**Search over pressure for a target orbital moment of the most magnetic element in MnS (wurtzite)**

At which pressure does the orbital moment of the most magnetic element of MnS (wurtzite) come to 0.0120 μB, within 0.0007 μB? PBEsol calculations in VASP 6.6.1 were used to find out. The calculations could be set up at 0, 1.5, 3 and 4.5 GPa and at no other settings.

At 0 GPa, the initial run yielded 0.0038 μB. The search started from an end setting, where the value was found to be too low. This left settings on one side only. 3 GPa followed and yielded 0.0098 μB.

A straight line through the last two runs reached the target at about 4.1 GPa. The nearest available setting was 4.5 GPa, which gave 0.0134 μB. The search ended without a match. 3 GPa and 4.5 GPa were adjacent settings whose results bracketed 0.0120 μB, yet both fell outside the tolerance. 4.5 GPa came closest at 0.0134 μB, and a straight line between the two results reached the target at roughly 3.9 GPa.

A complete log of the runs, in order of execution, follows.

```
pressure (GPa)  orbital moment of the most magnetic element (μB)
0                                                         0.0038
3                                                         0.0098
4.5                                                       0.0134
```